**Screening crystals of three elements for a given effective electron mass**

This section searches 11 crystals of three elements for an effective electron mass of 0.790 mₑ within 0.030 mₑ, calculating one candidate after another with LDA in PySCF 2.15.1. Structures: relaxed with PBEsol prior to these calculations. Earlier calculations give the following values of band gap for the candidates.

\begin{tabular}{lr}
\hline
candidate & band gap (eV) \\
\hline
Al2InAs3 (P3m1) & 0.686 \\
SrTiO3 (cubic perovskite) & 1.734 \\
CsPbBr3 (cubic perovskite) & 1.498 \\
LiMgAs (half-Heusler) & 1.635 \\
Rb3AgBr4 (Pm-3m) & 1.082 \\
TiSiO4 (Cmmm) & 0.919 \\
AlIn4P5 (R3m) & 0.738 \\
LaTaO4 (P-4m2) & 2.229 \\
BaLiBi (P6\_3/mmc) & 0.383 \\
TlPbI3 (cubic perovskite) & 0.993 \\
Sr3CaSe4 (Pm-3m) & 2.147 \\
\hline
\end{tabular}

In earlier results for crystals of three elements, the effective electron mass mostly rises with the band gap: a larger band gap goes with a larger effective electron mass. The candidates are chosen accordingly. Starting with CsPbBr3, the calculated effective electron mass is 0.197 mₑ. Since the value lies below the target, LaTaO4 is chosen for its larger band gap of 2.229 eV. It yields 0.790 mₑ. This crystal is the one sought, and the search ends after two runs.